# Shortest interatomic distance of WC (P-6m2) as a function of shear strain ε_xz

For WC (P-6m2), the shortest interatomic distance depends on shear strain ε_xz. Which value gives 2.196 Å, within 0.002 Å? PBE calculations in the unnamed plane-wave code decide. The choice of settings is fixed. Calculations can be done at 0, +0.29, +0.57, +0.86, +1.14, +1.43, +1.71 and +2 %, and at no other values.

Run one is at +2 %. It yields 2.171 Å.

Because the first run sat at the end of the range and came out too low, only one side can be searched. +1.71 % is tried next. It yields 2.176 Å.

A straight line through the last two runs reaches the target near +0.55 %. The closest available setting is +0.57 %. It gives 2.197 Å.

It meets the tolerance. In total the search took three runs.